Finding the pressure that gives AlB3N4 (Pmm2) the right change in volume per atom

The question is which pressure gives AlB3N4 (Pmm2) a change in volume per atom of -6.92 %, within a tolerance of 0.40 %. Each step is a calculation with rev-vdW-DF2, carried out in VASP. Runs are available at 1.5, 3, 4.5 and 6 GPa and at no other settings.

The first run, at 1.5 GPa, gives -3.49 %.

The search began at the edge of the range, where the result turned out too high. That narrowed the options to settings on one side only, and the following run, with 3 GPa, gives -6.10 %.

The direction was right and the distance too short. Going on to 4.5 GPa gives -8.22 %.

No available setting delivers the target of -6.92 % within the tolerance. It lies between the results of the neighbouring settings 3 GPa and 4.5 GPa, of which 3 GPa is closer at -6.10 %. Drawing a straight line between those two results suggests the target would be met at around 3.6 GPa.